## On the biaxial strain in the (001) plane required for a given phonon-limited electron mobility at 300 K in the strained plane of CaTe (rock salt)

For CaTe (rock salt), the biaxial strain in the (001) plane is sought at which the phonon-limited electron mobility at 300 K in the strained plane comes to 104 cm²/(V s), within 1 cm²/(V s). Each run is a calculation with PBEsol in Quantum ESPRESSO 7.5. For the mobility, the bands were fitted to HSE06 in VASP, and the electron–phonon couplings come from a GGA in Quantum ESPRESSO. The set of settings at which calculations were possible is limited to -1, 0, +1 and +2 %.

The search begins at 0 %, where the value obtained is 94 cm²/(V s). Being too low, the first value calls for a second run, since the appropriate direction cannot be inferred from one result. At +2 %, the value is 80 cm²/(V s). The last two results, joined by a straight line, indicate a setting of about -1.4 %. The next run uses the closest available value, -1 %, and gives 104 cm²/(V s). Since this agrees with the target of 104 cm²/(V s) to within the tolerance, the search concludes after three runs.

The runs described above are collected in the following table, in the order in which they were carried out.

| strain (%) | phonon-limited electron mobility at 300 K in the strained plane (cm²/(V s)) |
|---|---|
| 0 | 94 |
| 2 | 80 |
| -1 | 104 |